### Setting the pressure to obtain a given lattice parameter c for VCo2MoSi2 (P-4m2)

Calculations with SevenNet-l3i5 in SevenNet 0.13.0 locate the pressure at which the lattice parameter c of VCo2MoSi2 (P-4m2) comes to 5.4222 Å, accepting a deviation of 0.0030 Å. We compute this quantity only at 0, 1.5, 3, 4.5 and 6 GPa.

At 0 GPa, the calculation yields 5.4726 Å. Because pressure usually shortens the lattice parameters and the present value is too high, we choose 1.5 GPa as the next setting. It gives 5.4586 Å. From a linear estimate, the target lies at about 5.4 GPa. The nearest setting we can use is 6 GPa, and it yields 5.4213 Å. The result meets the tolerance, and no further runs are needed.

The following table collects every run in the order we carried it out.

| pressure (GPa) | c (Å) |
|---|---|
| 0 | 5.4726 |
| 1.5 | 5.4586 |
| 6 | 5.4213 |